We search 11 crystals that contain aluminium for a minimum direct gap of 6.60 eV, within 0.20 eV, calculating one candidate after another with HSE06 as implemented in PySCF 2.15.1. The structures used here come from a prior relaxation with PBEsol.

The candidates and their known mean atomic mass are as follows.

| candidate | structure | mean atomic mass (u) |
|---|---|---|
| Al4AsP3 | Amm2 | 34.5 |
| AlN | NiAs type | 20.5 |
| AlIn3N4 | P3m1 | 53.4 |
| Al2SbP | P3m1 | 51.7 |
| AlGaIn2N4 | Pm | 47.8 |
| Al4Sb2AsP | Pm | 57.2 |
| AlGaIn2As4 | Cm | 78.3 |
| AlTlSb2 | P-4m2 | 118.7 |
| Al2AsP | Pmn2_1 | 40.0 |
| AlCuSe2 | I-42d | 62.1 |
| AlBN2 | P3m1 | 16.5 |

Looking at earlier results for crystals that contain aluminium, a higher mean atomic mass usually comes with a smaller minimum direct gap. The search makes use of this.

We begin with AlGaIn2As4, whose minimum direct gap comes out as 0.76 eV.

Since the result is below the target, the next candidate should have a lower mean atomic mass. We pick AlBN2 (16.5 u), which gives 6.61 eV.

That settles it: this is the crystal the search set out to find.